## Adjusting pressure to reach a set density for Sc3GaO6 (R-3)

Aim: find the pressure at which Sc3GaO6 (R-3) has a density of 4.32 g/cm³, within 0.02 g/cm³. Calculations with MACE-MPA-0 in MACE 0.3.16. Available settings for the runs: 0, 3, 6 and 12 GPa. No other values can be run.

Initial setting 0 GPa. Result: 4.15 g/cm³. With the value too low, 6 GPa is taken next, since pressure raises the density. Obtained: 4.33 g/cm³. That meets the target 4.32 g/cm³ within tolerance. Search stopped after two runs.